The question is which share of Ag replaced by Au brings the density of states near the Fermi level of YInAg4 (F-43m) to 0.176 states/eV per atom within 0.005 states/eV per atom. It is answered by runs with PBEsol in VASP 6.6.1. All calculations start from structures relaxed with LDA. Runs are possible only at 0, 25, 50, 75 and 100 %.

The search begins at 75 %, which gives 0.203 states/eV per atom.

The value is above the target. With one point the direction is unknown. A second run at 50 % gives 0.175 states/eV per atom.

This meets the target of 0.176 states/eV per atom. The search took two runs.

For exactly 0.176 states/eV per atom, interpolation between the runs gives about 50.9 %.